The task is to pick out, from 14 crystals of space group R-3m that contain nickel, a crystal whose density is 9.4 g/cm³ within 0.4 g/cm³. Each candidate is calculated in turn with LDA, using SIESTA. We already know the mean atomic mass of all the candidates. They are listed here:

```
candidate   mean atomic mass (u)
NiRu                        79.9
Al4NiRhMo2                  57.7
CoNi4Si10                   38.3
Ni2SeO                      53.1
Sc2Ni3S2                    47.2
FeNi                        57.3
Li4Co3NiO8                  24.5
TiNiSi4                     36.5
Li4Mn3NiO8                  23.7
NiAu                       127.8
NiW                        121.3
NiPd                        82.6
NbNi                        75.8
CoNiO2                      37.4
```

In earlier results for crystals of space group R-3m that contain nickel, the ones with a higher mean atomic mass were mostly also the ones with a higher density, and that guided the order of the search. First came NiRu. Its density came out at 11.3 g/cm³. That is too high, so the next candidate has a lower mean atomic mass: Al4NiRhMo2, with 57.7 u. It gave 7.2 g/cm³. From the two latest results, a straight line suggests a mean atomic mass of roughly 69.6 u. Among the remaining candidates, NbNi is closest with 75.8 u. Its result was 9.2 g/cm³. That matches the target of 9.4 g/cm³ within the tolerance, so this is the crystal I was looking for. It took three runs to find it.